## Finding the pressure that gives ZnNi2Ge (Heusler) the wanted minimum optical phonon frequency

The question is at which pressure the minimum optical phonon frequency of ZnNi2Ge (Heusler) reaches 152 cm⁻¹, within 1 cm⁻¹. I answered it with r2SCAN calculations in the unnamed code. I can only run it at 0, 1.5, 3 and 6 GPa.

Starting at 3 GPa, I got 157 cm⁻¹.

The value is above the target. With a single run the direction is unclear, so I tried 0 GPa. That gives 148 cm⁻¹.

A straight line through the last two runs reaches the target at about 1.3 GPa. The nearest available setting is 1.5 GPa, which gives 152 cm⁻¹.

This one is within the tolerance. The search is finished.